**Crystals that contain tin: a search on minimum direct gap**

Target: a minimum direct gap of 0.65 eV, within 0.08 eV. The candidates are 13 crystals that contain tin. We run PBEsol calculations in VASP, one crystal after another.

Earlier calculations cover the volume per atom of each candidate. The values are collected in this table.

| candidate | structure | volume per atom (Å³) |
|---|---|---|
| SiGe2SnO8 | Imm2 | 9.71 |
| SrHfTiSnO6 | F-43m | 12.75 |
| SiGe3Sn2N8 | Cm | 10.76 |
| ZrSi2Ge4SnO16 | Cm | 9.77 |
| SnSiO4 | I4_1/amd | 10.70 |
| AlCuSn2P4 | I-4 | 21.80 |
| Sn2Pb4Bi2O13 | Imm2 | 15.07 |
| Li2SiSnCO7 | P2_1/m | 11.79 |
| K4AlAgSn2 | C2/m | 34.35 |
| Sn2Se3S | C2 | 29.56 |
| Cd4Si2GeSnN8 | P1 | 13.00 |
| ZrSi3GeSnN8 | R3m | 10.27 |
| SnSe2 | Fd-3m | 26.44 |

Among crystals that contain tin, a larger volume per atom mostly goes with a smaller minimum direct gap. This comes from earlier results. It helps us pick the next candidate.

The search begins with ZrSi2Ge4SnO16, which gives 2.06 eV. This is too high. So we pick a crystal with a larger volume per atom: AlCuSn2P4, at 21.80 Å³. It gives 0.66 eV. The result is close enough to the target. So this crystal is the one we wanted.